## Minimum optical phonon frequency among crystals of space group P3m1

In this part we want to find which of 9 crystals of space group P3m1 has a minimum optical phonon frequency of 39.88 cm⁻¹, within 3.00 cm⁻¹. The minimum optical phonon frequency is calculated for one candidate at a time with PET-OMAD-S+D3(BJ) in UPET.

From earlier calculations we already know the bulk modulus for every candidate. These values are shown here:

| candidate | bulk modulus (GPa) |
|---|---|
| YScAlN3 | 202.36 |
| Mg2ZnCdS4 | 64.75 |
| YScGaN3 | 194.59 |
| AlGeP | 79.87 |
| MgCdHgS3 | 62.93 |
| Zn3Te2S | 60.22 |
| Zn2Cd4Se3S3 | 62.92 |
| Sc5In3N8 | 160.74 |
| W4TeS7 | 79.73 |

Previous results for crystals of space group P3m1 suggest that the bulk modulus and the minimum optical phonon frequency tend to rise together: a higher bulk modulus mostly means a higher minimum optical phonon frequency. We let this guide our choice. First we calculated Zn3Te2S: 35.26 cm⁻¹. The value is below the target, so we picked Mg2ZnCdS4, which has a higher bulk modulus (64.75 GPa). Its result is 41.09 cm⁻¹. So this is the crystal we were looking for.